## Finding the pressure at which CaSe (rock salt) reaches the wanted band gap

The question is at which pressure the band gap of CaSe (rock salt) reaches 2.411 eV, within 0.010 eV. I answer it with r2SCAN calculations in VASP 6.6.1. The available runs cover 0, 1.5, 3 and 6 GPa, with nothing in between.

I start at 6 GPa and get 2.286 eV. A value below the target came from the very first run, which used an extreme setting. Only the settings on the opposite side are left, and 3 GPa is tried next, giving 2.408 eV. That is within the tolerance, and the search stops here.